At which biaxial strain in the (0001) plane does the minimum direct gap of Li2TaNbO6 (R-3) come to 2.888 eV, within 0.009 eV? This is determined here by calculations with PBE, carried out in SIESTA. Structural relaxation was carried out in advance with PBEsol, and the values were calculated for those structures. Only the settings -2, -1, 0, +1 and +2 % were available for the runs.

At -1 %, the first calculation gives a value of 3.032 eV. As the result is too high and the direction of change is not yet known, we try -2 % next and obtain 3.063 eV. Since the change was in the wrong direction, the next calculation goes to the other side, to +1 %, and gives 2.937 eV. A straight line through the last two runs reaches the target at about +2.2 %. The nearest available setting is +2 %, which gives 2.892 eV. This is within the tolerance of the target, so the search ends here.